Search among crystals of four elements for a given minimum direct gap

Goal: among 12 crystals of four elements, find one with a minimum direct gap of 6.441 eV within 0.200 eV. The minimum direct gap is computed with LAK in VASP 6.6.1 for one candidate after another. I did not relax the structures in this step. They had been relaxed with LDA beforehand.

Known values of the mean atomic mass for all candidates:

```
candidate   structure  mean atomic mass (u)
Al3In3Sb5P       P3m1                  88.8
RbCuPb2Cl6     P4/mmm                  77.6
ScAl2BiO6       I-42m                  40.4
ZrTi2Pb3O9       Cmmm                  63.5
ScVPb2O6         Amm2                  60.6
Ba2ZrSnO6      P4/mmm                  58.1
Sr2HfPbO6       Fm-3m                  65.7
TaAlSi2O8       I-4m2                  32.7
Sc2AlGaO6          Cm                  28.3
Al2InSb2As      I-4m2                  81.2
CaMgSi2O6        C2/c                  21.7
V2ZnCdO7           C2                  35.6
```

Earlier results for crystals of four elements show that those with a higher mean atomic mass mostly have a smaller minimum direct gap. This relation guides the choice among the candidates.

For TaAlSi2O8, the first candidate, I get 5.223 eV.

Below the target, so next comes CaMgSi2O6, whose mean atomic mass is lower at 21.7 u. It gives 6.353 eV.

The result meets the target value 6.441 eV, so this is the crystal I was looking for.